## A target elastic constant C11 among crystals of space group I-4m2

Among 10 crystals of space group I-4m2, we seek one with an elastic constant C11 of 115.9 GPa within 8.0 GPa. The calculations use MACE-MPA-0 as implemented in MACE, one candidate at a time. Previous calculations provide the formation energy for all candidates. The table below collects them.

| candidate | formation energy (eV/atom) |
|---|---|
| SrTaNiAs2 | -0.65 |
| SmFeNiSn2 | -0.29 |
| MnFeNi2 | -0.03 |
| TaAl2Co | -0.19 |
| NbAlSiGeO8 | -2.45 |
| In2BAsP2 | 0.06 |
| LaTaSiGeO8 | -2.73 |
| HfCoPdSi2 | -0.71 |
| GaIn2Bi2P | -0.03 |
| ErTaO4 | -3.42 |

Earlier results for crystals of space group I-4m2 show that a higher formation energy mostly goes with a lower elastic constant C11. This trend guides the choice of candidates. Our first candidate, SmFeNiSn2, yields 97.9 GPa. The value lies below the target, so we move to a lower formation energy. HfCoPdSi2 has -0.71 eV/atom and gives 239.4 GPa. The result is too high. We therefore pick a crystal with a higher formation energy: SrTaNiAs2, at -0.65 eV/atom. It gives 112.8 GPa. This lies within the tolerance, so this crystal is the one looked for.